For KMgF3 (cubic perovskite), I searched for the isotropic strain that gives a band gap of 7.7 eV, within 0.1 eV. The runs used PBE in the unnamed code. The runs are limited to -3, -2.4, -1.8, -1.2, -0.6 and 0 %.

I started at 0 %. That gives 7.0 eV. Since the first run already used a setting at the end of the range, there was nowhere to go but back. Its value had been too low. I moved to -0.6 %. That run gives 7.1 eV. That step went the right way but not far enough. So I went further, to -1.2 %. It gives 7.2 eV. The direction was right, the distance too short. The next run, at -1.8 %, gives 7.4 eV. The change went the right way but fell short. Going on to -2.4 % gives 7.5 eV. The linear estimate from the last two runs is about -3.60 %. I used -3 %, the closest setting, and got 7.7 eV. This is close enough to 7.7 eV. The search ends after six runs.